### Finding the strain along [001] under uniaxial stress that gives ZrNiSi2 (Pmn2_1) a chosen density

Suppose we need the density of ZrNiSi2 (Pmn2_1) to be 5.83 g/cm³, to within 0.01 g/cm³. At which strain along [001] under uniaxial stress does that happen? Calculations with PBE in VASP can tell us. For this question, the allowed settings are -3, -1.5, 0, +1.5 and +3 %. A run at any other setting is not possible.

As a first run, we take +1.5 %. This gives 5.86 g/cm³.
So far the value is too high. Since stretching a crystal usually lowers its density, the next setting should lie on the side this points to, so we try +3 %. It gives 5.83 g/cm³.
Here the result matches the target of 5.83 g/cm³ within the tolerance, and the search ends.